The band gap of ZnHg2SeS2 (P3m1) as a function of thickness of a film with (11-20) faces

Using the unnamed code with HSE06+D4, we search for the thickness of a film with (11-20) faces giving ZnHg2SeS2 (P3m1) a band gap of 1.54 eV, within 0.04 eV. Geometries were relaxed with PBE before the runs reported here. Any run has to use one of 4.2, 6.2, 8.3 and 10.4 Å.

First, at 6.2 Å: 1.98 eV.

This lies above the target. A second run at 10.4 Å sets the direction and gives 1.53 eV. That is close enough to the target of 1.54 eV, and the search stops here.